## Finding the biaxial strain in the (100) plane that gives LaLuAl2O6 (Imm2) its wanted density

The task: find the biaxial strain in the (100) plane that gives LaLuAl2O6 (Imm2) a density of 7.563 g/cm³, within 0.008 g/cm³. We use PBEsol in VASP 6.6.1. Only the settings -1.5, -1, -0.5 and 0 % are available for a run, and the search stays within them.

The first run, at 0 %, gives 7.399 g/cm³. So far the value is too low. We know that stretching a crystal usually lowers its density. This points to -1 % as the next setting, and it yields 7.505 g/cm³. A straight line through the last two runs reaches the target at about -1.55 %. The nearest available setting is -1.5 %, and it gives 7.559 g/cm³. This lies within the tolerance, so the search stops after three runs.

We now gather the runs described so far into one table, keeping the order in which they are carried out.

\begin{tabular}{lr}
\hline
strain (\%) & density (g/cm³) \\
\hline
0 & 7.399 \\
-1 & 7.505 \\
-1.5 & 7.559 \\
\hline
\end{tabular}